# Searching among crystals of space group Amm2 for a given mean nearest-neighbour distance

To find a mean nearest-neighbour distance of 2.892 Å, within 0.030 Å, among 12 crystals of space group Amm2, we calculate the mean nearest-neighbour distance of single candidates in turn, with PBE in GPAW. For every candidate the mean atomic mass is known beforehand, and we list it below.

| candidate | mean atomic mass (u) |
|---|---|
| ZrTiGe2O6 | 38.0 |
| HfRh3Ir3As4 | 124.0 |
| NiPd5Si2Ge | 80.0 |
| Y2Re4SiGeC2 | 104.7 |
| ZrTiSn2O6 | 47.3 |
| ZrWSi2Ge2 | 79.4 |
| MnFeCoPd | 69.0 |
| ZrTiPb2O6 | 64.9 |
| Zr3Ta3Sb4 | 130.4 |
| Ba3ZrHfSnO9 | 63.0 |
| Hf3VCN3 | 80.1 |
| SrTaSi2Sn2 | 93.7 |

For crystals of space group Amm2, earlier results suggest that mean atomic mass and mean nearest-neighbour distance mostly rise together. A candidate with a higher mean atomic mass is therefore likely to have a larger mean nearest-neighbour distance, and we choose accordingly.

We begin with ZrTiPb2O6, for which the calculation gives 2.021 Å. We fall short of the target, so the next candidate is Zr3Ta3Sb4, with a higher mean atomic mass of 130.4 u. Its result is 2.875 Å. The search is finished, since this crystal comes close enough to 2.892 Å. It took two runs.